**Finding the pressure at which B2PN (P3m1) reaches a target volume per atom**

At which pressure does the volume per atom of B2PN (P3m1) reach 9.62 Å³, within 0.04 Å³? We answer this with GFN1-xTB calculations in tblite. In this exercise, calculations are limited to 0, 2, 4 and 6 GPa.

Starting at 0 GPa, we obtain 10.00 Å³.

The current value is too high. We know that pressure lowers the volume per atom. That points to 2 GPa as the next setting, and it gives 9.61 Å³. That is close enough to the target of 9.62 Å³, and we stop after two runs.